**ZrB2 (P6/mmm): the uniaxial strain along z required for a given volume per atom**

The question was at which uniaxial strain along z the volume per atom of ZrB2 (P6/mmm) reaches 9.99 Å³, within 0.02 Å³. It was answered by calculations with PBEsol in the unnamed plane-wave code. Calculations are restricted to the settings -3, -2.5, -2, -1.5, -1, -0.5, 0, +0.5, +1, +1.5, +2, +2.5 and +3 %, and no others can be run.

A value of 10.18 Å³ was obtained from the first run, at +1 %. The run so far gave a value that is too high, and stretching a crystal usually gives it more volume. This points towards 0 %, which was run next and gave 10.08 Å³. A straight line through the last two runs reaches the target at about −0.90 %. The nearest available setting, −1 %, was run next and gave 9.98 Å³. The tolerance is met by this value, so the search was concluded.